## Tuning the volume per atom of AlB5P6 (Amm2) by pressure

This entry seeks the pressure at which AlB5P6 (Amm2) has a volume per atom of 16.30 Å³. A deviation of 0.05 Å³ is accepted. The runs use PBE+D3(BJ) in the unnamed code. Runs are available only at the following settings: 0, 0.5, 1 and 2 GPa.

At 0.5 GPa the result is 16.05 Å³. It is known that pressure lowers the volume per atom. The value reached so far is too low. The next run therefore uses 0 GPa. Its result is 16.33 Å³. This lies within the tolerance, and the search ends. Interpolation between the runs puts exactly 16.30 Å³ at about 0.054 GPa.